This entry records a search for the pressure at which Al4SnC2 (R3m) has a density of 4.02 g/cm³, to within 0.02 g/cm³. All runs use PBE+D3(BJ) in VASP 6.6.1. The accessible settings are limited to 0, 2, 4 and 8 GPa, and the answer is therefore confined to these values.

At 0 GPa, the result was 3.92 g/cm³. The present result is too low, and because pressure raises the density, the appropriate side of the range is clear. The next run, at 4 GPa, returned 4.09 g/cm³. A linear estimate from the last two results places the target near 2.4 GPa. The run at 2 GPa, the closest setting available, gave 4.01 g/cm³. The target is thus met within the tolerance, and the search concludes.